Among 10 crystals of space group P1, a crystal with an effective electron mass of 0.22 mₑ (tolerance 0.02 mₑ) was sought. Each candidate was calculated in turn with PBEsol in VASP.

Earlier calculations had given the following values of band gap for the candidates.

| candidate | band gap (eV) |
|---|---|
| GeSeS | 1.71 |
| K4Zn3CdO6 | 1.15 |
| AlIn7O12 | 1.13 |
| Zn4SiGe2SnN8 | 1.66 |
| ZnBe2Cd3Se6 | 1.26 |
| Ta2SbAsO8 | 2.35 |
| Zr3Si6Ge3N16 | 2.79 |
| ZrCdAu6SeS5 | 0.47 |
| HfSi4GeN8 | 2.41 |
| KNaLi6Pb2O8 | 1.54 |

The candidates were ordered using a trend found in earlier results for crystals of space group P1: those with a larger band gap mostly had a larger effective electron mass.

1. The initial candidate, HfSi4GeN8, yielded an effective electron mass of 0.64 mₑ.
2. To bring the value down, a smaller band gap was needed. GeSeS, at 1.71 eV, was calculated and returned 0.72 mₑ.
3. The result for GeSeS moved away from the target, contrary to the rule of thumb, so the band gap was not all that counted. The search continued. With the result too high, the search moved to a smaller band gap: AlIn7O12 (1.13 eV), which gave 0.16 mₑ.
4. By linear estimate, the target corresponded to a band gap of about 1.19 eV. K4Zn3CdO6 was the closest remaining match at 1.15 eV and gave 0.23 mₑ.

This crystal matched the requirement, and the search ended after four runs.